## Pressure required for a given density in Si3GeSnC3 (Pm)

Target: density of Si3GeSnC3 (Pm) equal to 4.92 g/cm³, within 0.02 g/cm³. The pressure needed is found from CHGNet 0.3.0 calculations in the chgnet package. Calculations can be carried out at 0, 2.5, 5, 7.5 and 10 GPa and at no other settings.

At 0 GPa, 4.60 g/cm³ is obtained.

Because pressure raises the density, and the value obtained so far is too low, the search was moved to 5 GPa. This run gave 4.77 g/cm³.

By a straight line through the two latest results, the target lies at about 9.4 GPa. The run at 10 GPa, nearest to it, gives 4.91 g/cm³.

This meets the target of 4.92 g/cm³ within the tolerance. No further runs were made.